Finding the strain along [1-100] under uniaxial stress at which KHgSb (P6_3/mmc) reaches a given mean nearest-neighbour distance

The task is to determine at which strain along [1-100] under uniaxial stress the mean nearest-neighbour distance of KHgSb (P6_3/mmc) comes to 3.0670 Å within 0.0030 Å. Each run is a PBEsol calculation in VASP 6.6.1. Runs are available only at -4.5, -3, -1.5 and 0 %, and no intermediate settings may be used.

Starting at -1.5 %, we find 3.0857 Å. At this stage the value is too high. It is known that stretching a crystal usually moves its atoms apart, and so the setting -3 % should bring the value closer to the target. The run gives 3.0667 Å.

The result lies within the tolerance, and the search for 3.0670 Å is complete after two runs. Interpolation between the calculated points puts the setting for exactly 3.0670 Å at roughly -2.98 %.